Selecting among crystals that contain indium by density

Here the aim is to find, among 13 crystals that contain indium, one with a density of 4.042 g/cm³, within 0.200 g/cm³. The calculations use r2SCAN in VASP and cover one candidate at a time. The following table gives the mean atomic mass of every candidate. This property is known in advance.

| candidate | mean atomic mass (u) |
|---|---|
| In2Sn3O6 (I4/mmm) | 62 |
| LiInSi2O6 (C2/c) | 27 |
| InS (CsCl type) | 73 |
| YSc4InN6 (C2/m) | 39 |
| In2SbAs (P4/mmm) | 107 |
| YInN2 (R-3m) | 58 |
| AlGa2In2AsP4 (Cm) | 59 |
| In2CuAg (Pmm2) | 100 |
| AlIn5As2P4 (P3m1) | 73 |
| AlGaIn6N8 (P3m1) | 56 |
| In5Ni4Cu (P4/m) | 87 |
| Y2ScInN4 (Cmme) | 49 |
| InAg (Imma) | 111 |

Among crystals that contain indium, the mean atomic mass and the density mostly rise together. So a higher mean atomic mass points to a higher density. This guides the next choice. First, InS is calculated. The result is 5.932 g/cm³. This is too high. So the next candidate should have a lower mean atomic mass. It is Y2ScInN4, with a mean atomic mass of 49 u. It gives 6.087 g/cm³. The value for Y2ScInN4 does not follow the rule of thumb. It moved away from the target. Other factors besides the mean atomic mass matter. The search continues. Because the value is above the target, we look for a lower mean atomic mass and take LiInSi2O6 (27 u). Its result is 4.026 g/cm³. That matches the target. No further crystal needs to be checked.